We search for the biaxial strain in the (001) plane that brings the volume per atom of Ti2N (rutile) to 12.174 Å³ within 0.020 Å³, using r2SCAN in VASP 6.6.1. The setup permits calculations at -2.4, -1.6, -0.8 and 0 % and at no other settings.

The first run, at 0 %, gives 12.329 Å³.

The current result is too high, and stretching a crystal usually gives it more volume. The search therefore tries −1.6 % next and obtains 12.034 Å³.

A straight line through the last two runs reaches the target at about −0.84 %. The nearest available setting is −0.8 %, which gives 12.180 Å³.

That meets the target of 12.174 Å³ within the tolerance, and the search stops.